The aim is a mean nearest-neighbour distance of 2.1510 Å for BaZr3Pb2O9 (Amm2), with a tolerance of 0.0005 Å. The required strain along [100] under uniaxial stress is located by a series of PBEsol calculations in VASP 6.6.1. The settings considered here are restricted to 0, +1, +2 and +3 %.

Starting at 0 %, the calculation gives 2.1406 Å. It is known that stretching a crystal usually moves its atoms apart. With the current value too low, the calculation was therefore repeated at +1 %, which yielded 2.1447 Å. A straight line through the last two runs reaches the target at about +2.5 %. The nearest available setting, +3 %, gives 2.1511 Å. This meets the target: at +3 %, a value of 2.1511 Å is obtained, after three runs in total.